## Searching among crystals of space group P-31m that contain oxygen for a prescribed elastic constant C11

Calculations with PBEsol in Quantum ESPRESSO are performed on one candidate at a time to find which of 10 crystals of space group P-31m that contain oxygen has an elastic constant C11 of 202 GPa, within 3 GPa. Earlier calculations provide the volume per atom for each candidate, as summarized below.

```
candidate  volume per atom (Å³)
CaTa2O6                    13.2
CaSb2O6                    13.5
HgAs2O6                    11.7
PbAs2O6                    12.7
Nb2PbO6                    14.3
LiGaPb2O6                  11.8
SnSb2O6                    14.3
SrSb2O6                    14.6
CdP2O6                      9.8
BaSb2O6                    15.9
```

Earlier results indicate that, within crystals of space group P-31m that contain oxygen, the elastic constant C11 mostly falls as the volume per atom rises: those with a larger volume per atom have a lower elastic constant C11. The search was directed on this basis.

For HgAs2O6, the first crystal calculated, the elastic constant C11 comes out as 293 GPa.

The value is too high, and Nb2PbO6, having a larger volume per atom of 14.3 Å³, is therefore examined. It gives 232 GPa.

A straight-line estimate through the latest two results gives a volume per atom of about 15.6 Å³. Of the candidates not yet calculated, BaSb2O6 lies nearest, at 15.9 Å³, and yields 201 GPa.

The target of 202 GPa is reached within the tolerance, and the search was completed after three runs with this crystal.